We look for the strain along [001] under uniaxial stress at which the uniaxial stress of SnO2 (rutile) reaches 3.771 GPa, within 0.400 GPa, and answer this with revPBE calculations in SIESTA. We restrict the search to -1.5, -0.75, +0.75 and +1.5 %, since the setup allows runs at these settings only.

We start at -0.75 % and get -1.994 GPa.

The result so far is too low. Since more stretching needs more tensile stress, the search moves to +0.75 %, which gives 1.824 GPa.

A straight line through the last two runs reaches the target at about +1.51 %. The nearest available setting is +1.5 %, and it gives 3.542 GPa.

The run at +1.5 % gives 3.542 GPa and meets the target of 3.771 GPa. The search takes three runs.

All runs so far appear in the following table in the order in which they were made.

```
strain (%)  uniaxial stress (GPa)
-0.75                      -1.994
0.75                        1.824
1.5                         3.542
```